Selection of a crystal of prescribed effective electron mass from crystals that contain aluminium

The target is an effective electron mass of 0.158 mₑ ± 0.030 mₑ. Among 10 crystals that contain aluminium, candidates are calculated one by one using PBEsol (SIESTA 5.4.2). From earlier calculations, the candidates have the following minimum direct gaps:

| candidate | structure | minimum direct gap (eV) |
|---|---|---|
| Al5Sb2As3 | R3m | 0.59 |
| BaHfAl2O6 | P4/mmm | 2.48 |
| YAlO3 | I4/mcm | 3.62 |
| ScAl7N8 | Cm | 3.98 |
| AlInO3 | C2/m | 2.47 |
| ZnAlGaSe4 | I-4 | 2.05 |
| AlGa2SbAs2 | I-4m2 | 0.37 |
| ScAl3N4 | C2/m | 2.82 |
| Al3BN4 | C2/m | 3.19 |
| Al2O3 | R-3 | 5.71 |

For crystals that contain aluminium, a larger effective electron mass is mostly found together with a larger minimum direct gap, according to earlier results. Candidates are chosen accordingly.

The first candidate, BaHfAl2O6, gives an effective electron mass of 0.514 mₑ.

This is above the target, so the next candidate has a smaller minimum direct gap: AlGa2SbAs2, with a minimum direct gap of 0.37 eV. It gives 0.038 mₑ.

Assuming a straight line through the last two results, the target lies at a minimum direct gap of about 0.90 eV. Al5Sb2As3 (0.59 eV) is closest and yields 0.100 mₑ.

The result is too low. Next is a crystal with a larger minimum direct gap: ZnAlGaSe4, with 2.05 eV. It gives 0.162 mₑ.

This crystal meets the criterion. The search ends after four runs.